**Dependence of the formation energy of TiAg3 (P6_3/mmc) on share of Ag replaced by Al**

For TiAg3 (P6_3/mmc), we seek the share of Ag replaced by Al at which the formation energy comes to -0.3281 eV/atom within 0.0100 eV/atom, using PBEsol calculations in the unnamed plane-wave code. Calculations are available only at 0, 33.3, 83.3 and 100 %, so the answer must be chosen from these settings.

In the first run, at 33.3 %, the value obtained is -0.1055 eV/atom. The value is too high so far, and the direction of change is not yet known, so 0 % is tried next. The result is 0.1031 eV/atom. The last two points, joined by a straight line, meet the target at roughly 69 %. The closest available setting is 83.3 %, with a result of -0.3080 eV/atom. The last step went the right way but not far enough, so the next run goes further, to 100 %. It gives -0.3318 eV/atom. With this result inside the tolerance, the search stops. Interpolation between the runs puts the exact value of -0.3281 eV/atom at about 97.4 %.